**Finding the strain along [100] under uniaxial stress that gives Zn2Hg2SeS3 (Pmm2) the wanted uniaxial stress**

So here's the problem: for Zn2Hg2SeS3 (Pmm2), what strain along [100] under uniaxial stress gives a uniaxial stress of 0.788 GPa, to within 0.080 GPa? We'll work it out with SevenNet-l3i5+D3(BJ) calculations in SevenNet. Runs exist for -1.6, -0.8, +0.8 and +1.6 %. Those are the only settings we can pick from.

We start at -0.8 % and get -0.382 GPa.

The value so far is too low. We know that more stretching needs more tensile stress, so the next setting should lie on the side that corrects this. That points to +0.8 %, which gives 0.396 GPa.

A straight line through the last two results hits the target at roughly +1.61 %. The nearest setting to that is +1.6 %, which gives 0.775 GPa.

That is within the tolerance, so the search ends here, after three runs.